Here we search for the biaxial strain in the (001) plane that gives SiGeO4 (C2) a density of 2.895 g/cm³, within 0.005 g/cm³. Each run is a calculation with PBEsol in GPAW 26.7.0. Only the settings -0.75, 0, +0.75 and +1.5 % can be used for the runs, so we have to pick from this list.

For a start, we try +1.5 %, which gives 2.820 g/cm³.

So far the value is too low. Here some physics helps: stretching a crystal usually lowers its density. Following that, we try 0 % and get 2.892 g/cm³.

This falls within the tolerance, so the search is finished.